At what biaxial strain in the (001) plane does the strain normal to the plane of SiO2 (rutile) come to -0.9 %, within 0.2 %? To find out, calculations were run with BKS in LAMMPS. Calculations are available only at the settings -3, -1.5, +1.5 and +3 %.

The first run, at -1.5 %, gives 0.9 %. At this stage the value was too high. It is known that a crystal that is stretched in a plane usually gets thinner across it. The search therefore turned to +3 %, and the result was -1.6 %.

A straight line through the last two runs reaches the target at about +1.7 %. The nearest available setting is +1.5 %, which gives -0.8 %. This meets the target of -0.9 % within the tolerance, and the search concludes after three runs.